The question is which pressure brings the density of Cd2AsCl (R-3m) to 6.24 g/cm³ within 0.04 g/cm³. It is answered by runs with PET-OMat-S in UPET 0.3.1. Runs are possible only at 0, 2, 4 and 6 GPa.

The first run, at 0 GPa, gives 5.64 g/cm³. So far the value is too low. It is known that pressure raises the density. This points to 2 GPa as the next setting. The result is 5.90 g/cm³. Joined by a straight line, the last two runs reach the target at about 4.6 GPa. So the next run is at 4 GPa, the nearest setting available. It gives 6.12 g/cm³. By a straight line through the last two results, the target lies at about 5.1 GPa. The nearest setting available is 6 GPa. There the result is 6.32 g/cm³. No setting meets the target. The target 6.24 g/cm³ falls between the results for 4 GPa and 6 GPa, which are neighbours. Both miss the tolerance. The nearer one is 6 GPa, at 6.32 g/cm³. Linear interpolation gives about 5.2 GPa.